For SiGe (P-3m1), which biaxial strain in the (0001) plane gives a minimum direct gap of 0.624 eV? Within 0.040 eV is close enough. Calculations with LAK in VASP 6.6.1 will tell. Runs are only possible at 0, +1.5, +3 and +4.5 %.

A first calculation at 0 % gives 0.877 eV.

Starting at an extreme setting gave a value that was too high. Only one direction is now open. The next run uses +3 % and returns 0.403 eV.

On a straight line through the last two results, the target lies at about +1.6 %. At +1.5 %, the nearest available setting, we get 0.639 eV.

This meets the target of 0.624 eV. We stop here.